Using GPAW 26.7.0 with PBE, the effective electron mass was computed candidate by candidate to find which of 8 single layers comes to 0.21 mₑ within 0.01 mₑ. Structural relaxation had been carried out separately with rev-vdW-DF2, prior to the calculations reported here. From earlier calculations, the minimum direct gap is already known for every candidate. These values are collected below.

| candidate | minimum direct gap (eV) |
|---|---|
| ScGe2SbSe5 | 0.77 |
| BN | 4.59 |
| Ge2SeS | 1.38 |
| B2SeC | 2.88 |
| GeI2 | 2.55 |
| Ge2Sn2Se3S | 1.18 |
| ZnPtO2 | 1.19 |
| GeSnSeS | 1.52 |

Among single layers, a larger minimum direct gap has mostly gone with a larger effective electron mass in earlier results, and the choice of candidates follows this trend.

1. First in line is BN, yielding 0.82 mₑ.
2. The value lies above the target. The search therefore moves to Ge2Sn2Se3S, whose minimum direct gap of 1.18 eV is smaller, and obtains 0.21 mₑ.

Because this result lies within the tolerance, this crystal is the one sought, identified after two runs.